The target is a transverse speed of sound of 3.17 km/s within 0.09 km/s. Candidates are 14 crystals of three elements, calculated successively with PET-OMat-S in UPET 0.3.1.

Earlier calculations give the mean nearest-neighbour distance of each candidate:

```
candidate     structure  mean nearest-neighbour distance (Å)
Fe3GeN             Cmcm                                 2.01
Co6NiAg           P-6m2                                 2.48
Al3Sb2As          I-4m2                                 2.61
HgZnTe2             R3m                                 2.73
MgHfSe3             R-3                                 2.66
TiMoN2               Cc                                 2.13
LuPtBi     half-Heusler                                 2.89
MgCoF4             Cmmm                                 2.03
CoPd5Ge3           Amm2                                 2.46
Na2TaO3            C2/m                                 2.12
NbCrO4             Cmmm                                 2.01
Li6ZnGa2           C2/m                                 2.61
Zr2W2C3             R3m                                 2.20
NiRu3Si8           R-3m                                 2.42
```

The choice is guided by earlier results for crystals of three elements: those with a larger mean nearest-neighbour distance mostly have a lower transverse speed of sound.

For CoPd5Ge3, the first candidate, the transverse speed of sound is 1.99 km/s. To raise the result, the next candidate has a smaller mean nearest-neighbour distance: MgCoF4 at 2.03 Å, yielding 3.12 km/s. This crystal fulfils the requirement, and the search is complete after two runs.